We look for a crystal with a formation energy of -0.9719 eV/atom, give or take 0.0500 eV/atom, among 9 crystals that contain vanadium. The formation energy is computed for one candidate after another, with PBE+D3(BJ) in VASP 6.6.1.

The table below lists the volume per atom for each candidate, taken from earlier calculations.

| candidate | volume per atom (Å³) |
|---|---|
| ZrVSe2S2 (Pm) | 20.2 |
| VSnTe2S2 (P-6m2) | 22.6 |
| VPt2Se6 (P-3m1) | 20.0 |
| VWMo2S3O5 (Cm) | 13.8 |
| VW3S8 (P-6m2) | 17.2 |
| VWMo2S8 (P-6m2) | 17.1 |
| VPt3Se8 (P2/m) | 20.0 |
| V2MoSiO10 (P-4) | 12.5 |
| VMoSe2S2 (P3m1) | 18.1 |

Earlier results for crystals that contain vanadium show that those with a larger volume per atom mostly have a higher formation energy, which helps choose where to look next. The first candidate is VPt2Se6, and its formation energy comes out as -0.4392 eV/atom. Being too high, this points towards a smaller volume per atom. The candidate VW3S8, with a volume per atom of 17.2 Å³, gives -0.9585 eV/atom. That matches the target of -0.9719 eV/atom, and the search ends after two runs.